# Au (fcc): lattice parameter a against pressure

This run series determines the pressure at which the lattice parameter a of Au (fcc) reaches 4.0896 Å, within 0.0060 Å. Each run is an EAM calculation in LAMMPS 22 Jul 2025. The available settings are limited to 0, 4, 8, 12 and 16 GPa.

Run one uses 0 GPa. It yields 4.1529 Å. The current value is too high. It is known that pressure usually shortens the lattice parameters. The search therefore moves to 4 GPa, which gives 4.1178 Å. A straight line through the last two runs reaches the target at about 7.2 GPa. The nearest available setting is 8 GPa. The run at 8 GPa gives 4.0872 Å. This meets the tolerance. The workflow ends the search.